**Biaxial strain in the (0001) plane and the density of TaNbW5Mo (R3m)**

Calculations with SevenNet-l3i5 in SevenNet show at which biaxial strain in the (0001) plane the density of TaNbW5Mo (R3m) comes to 16.08 g/cm³, within 0.02 g/cm³. The available settings are -1.6, -0.8, 0, +0.8 and +1.6 %. No others can be used.

First, a run at −0.8 %. It gives 16.29 g/cm³. The value so far is too high. It is known that stretching a crystal usually lowers its density. The next run therefore used 0 % and gave 16.19 g/cm³. The last two runs define a straight line. It meets the target near +0.88 %. The nearest setting we can use is +0.8 %, which gives 16.09 g/cm³. This is within the tolerance, and the search ends.